The question addressed is at which thickness of a film with (110) faces the ionisation energy of BN (zinc blende) reaches 6.54 eV, within 0.01 eV. This is answered by WC calculations in GPAW. Prior to these calculations, all structures were relaxed with PBEsol. The choice of setting is confined to 5.1, 7.6, 10.2 and 12.7 Å, as runs cannot be performed anywhere else.

A first run was made at 12.7 Å, giving 6.57 eV. Since the first run, at an extreme setting, gave a value that was too high, the settings on one side only are left. The next run is made with 7.6 Å, giving 6.48 eV.

The target lies between the results at 7.6 Å and 12.7 Å, so 10.2 Å was tried next. It gave 6.54 eV. The value is accepted, since it falls within the tolerance of the target. The search ends after three runs.